The goal is a crystal with a density of 4.459 g/cm³. A deviation of up to 0.200 g/cm³ is accepted. There are 17 crystals that contain phosphorus to choose from. We calculate them one by one with PBEsol in VASP 6.6.1. Each candidate is listed below with its known mean atomic mass.

```
candidate     structure  mean atomic mass (u)
TaNb2P3            C2/m                  76.6
AlIn6As5P2           Cm                  82.3
AlGaIn2As3P        Pmm2                  72.8
Cu2SiSnP4           I-4                  49.7
RuP                Pnma                  66.0
CsP2H5O8            P-1                  20.5
AlP           rock salt                  29.0
Eu2CuAgP2         P-6m2                  89.5
GaPO4            P3_121                  27.4
Al3In5P8           C2/m                  56.4
Al2In4AsPN4          Cm                  56.3
Ga5InSbAs2P3         Pm                  69.0
Al5As2P3             C2                  37.8
Zn2GaPN4            I-4                  35.9
Al2Ga3InP6         P3m1                  47.0
Al2Ga3P5            R3m                  41.8
In5SbAs3P            Cm                  95.2
```

The choice follows a trend seen in earlier results for crystals that contain phosphorus. Those with a higher mean atomic mass mostly have a higher density.

1. First comes GaPO4. Its result is 3.518 g/cm³.
2. The result is too low. We turn to a higher mean atomic mass and choose Al5As2P3 (37.8 u). It yields 2.930 g/cm³.
3. The result for Al5As2P3 moved away from the target. This goes against the rule of thumb. So the mean atomic mass is not all that counts. The search goes on. Since the result is too low, Al2In4AsPN4 comes next. Its mean atomic mass of 56.3 u is higher. The calculation gives 5.465 g/cm³.
4. From the last two results, a linear estimate gives a mean atomic mass of about 49.0 u. Among the remaining crystals, Cu2SiSnP4 is nearest, at 49.7 u. The calculation gives 4.332 g/cm³.

This crystal meets the target of 4.459 g/cm³. No more candidates need testing.